For ZrRuPb2O6 (Fm-3m), the aim is a volume per atom of 13.02 Å³ within 0.03 Å³. The pressure is varied, and each setting is calculated with r2SCAN in the unnamed plane-wave code. We were able to run the calculations at 0, 2, 4 and 8 GPa, and at no other settings.

We begin at 8 GPa, which yields 12.75 Å³.

Because pressure lowers the volume per atom, a result that is too low tells us which side of the range to try next. We therefore choose 4 GPa and obtain 13.00 Å³. The run at 4 GPa gives 13.00 Å³, which meets the target of 13.02 Å³. In total, two runs were needed.